Searching crystals that contain antimony for a target minimum direct gap

This record asks which of 11 crystals that contain antimony has a minimum direct gap of 1.627 eV, to within 0.100 eV. The minimum direct gap is calculated for one candidate at a time with PBE in CP2K. Geometry relaxation was done separately with PBEsol, and the resulting structures were used as they stood. Each candidate's mean atomic mass, known in advance, is as follows.

| candidate | structure | mean atomic mass (u) |
|---|---|---|
| Ta2NbSbO10 | Pmm2 | 52.61 |
| Li2TaSbO6 | R-3 | 41.26 |
| Al2SbP | P-4m2 | 51.67 |
| InAlSb2 | Cm | 96.33 |
| AgSbS2 | R-3 | 73.44 |
| ScGe2Sb3Te4Se4 | Cm | 98.70 |
| Li2NbSbO6 | R3 | 32.45 |
| Al2Ga3Sb4As | Imm2 | 82.51 |
| LuNiSb | half-Heusler | 118.47 |
| Al2SbAs | F-43m | 62.66 |
| Hf2TlSbO6 | Amm2 | 77.91 |

The choice was guided by earlier results for crystals that contain antimony: where the mean atomic mass is higher, the minimum direct gap is mostly smaller. The search begins with ScGe2Sb3Te4Se4, whose minimum direct gap comes out at 0.177 eV. As the result falls short of the target, the next candidate has a lower mean atomic mass. Al2SbAs (62.66 u) yields 0.504 eV. The value is below the target, so Li2TaSbO6 is chosen for its lower mean atomic mass of 41.26 u. Its result is 3.390 eV. Draw a straight line through the last two results. It reaches the target near a mean atomic mass of 54.33 u. The closest remaining candidate is Ta2NbSbO10 (52.61 u), and it gives 1.683 eV. The search ends with this crystal, whose result is within the tolerance.